## Finding a crystal with a given band gap among crystals of four elements

We seek a crystal among 11 crystals of four elements with a band gap of 1.0 eV, within 0.2 eV. The band gap is computed for one candidate at a time. The calculations use HSE06@PBE in GPAW. The geometry of each crystal was first relaxed with PBEsol. The table below lists the known mean atomic mass of each candidate.

\begin{tabular}{lrr}
\hline
candidate & structure & mean atomic mass (u) \\
\hline
BaSnP2O8 & C2/m & 37.16 \\
HfGeSn2As4 & Cm & 98.53 \\
Cs2LiBiI6 & P4/mmm & 124.31 \\
K4Li4SeS3 & I4mm & 29.94 \\
GaInCdTe4 & I-4 & 115.34 \\
BaAl2SnO6 & R32 & 40.60 \\
Zn3Al2Si3N8 & Pm & 27.90 \\
ZrHfCd2O6 & R3 & 59.05 \\
Li2Mg2CS & P4mm & 17.76 \\
Li6NbAsO8 & P2 & 21.09 \\
LiAgH2O2 & Pma2 & 24.80 \\
\hline
\end{tabular}

Among crystals of four elements, a higher mean atomic mass mostly goes with a smaller band gap. Earlier results show this. We use it to pick the next candidate.

1. We start with BaAl2SnO6. The result is 1.7 eV.
2. The value is too high. We choose ZrHfCd2O6, whose mean atomic mass is higher, at 59.05 u. It returns 4.1 eV.
3. The value for ZrHfCd2O6 moved further from the target. The tendency with mean atomic mass does not hold here. The search proceeds. Since the value is too high, we pick Cs2LiBiI6, whose mean atomic mass is higher at 124.31 u. The result is 0.9 eV.

This crystal meets the target of 1.0 eV. The search stops here.